## Selecting a crystal from crystals that contain cadmium by its formation energy

In this section I try to find which of 10 crystals that contain cadmium has a formation energy of -2.31 eV/atom to within 0.06 eV/atom, calculating the formation energy of one candidate after another with PBEsol in VASP 6.6.1.

From earlier calculations, the volume per atom is available for every candidate, as shown in the following table.

| candidate | structure | volume per atom (Å³) |
|---|---|---|
| Mg3CdHgSe4S | Pm | 26.36 |
| LiCdAu6 | P4/mmm | 16.69 |
| Cd6Sb3As | R-3m | 28.74 |
| Cd2Hg2TeSeS2 | Amm2 | 28.20 |
| MgCdO2 | I-42d | 13.88 |
| Zn2Cd2SeS3 | P3m1 | 22.69 |
| MgCdHg3Se5 | Imm2 | 28.26 |
| ZnCdSi4O10 | Amm2 | 10.08 |
| CsRbY2Cd2N4 | P222 | 24.60 |
| BeCd2HgSe4 | Pmm2 | 25.07 |

The choice of candidates was guided by earlier results for crystals that contain cadmium, which show that those with a larger volume per atom mostly have a higher formation energy as well.

Starting with Cd6Sb3As, the formation energy comes out as 0.14 eV/atom. Because the last result is too high, ZnCdSi4O10 was taken next, as its volume per atom of 10.08 Å³ is smaller, and the calculation gives -2.29 eV/atom. This meets the target of -2.31 eV/atom within the tolerance, so the search ends with this crystal after two runs.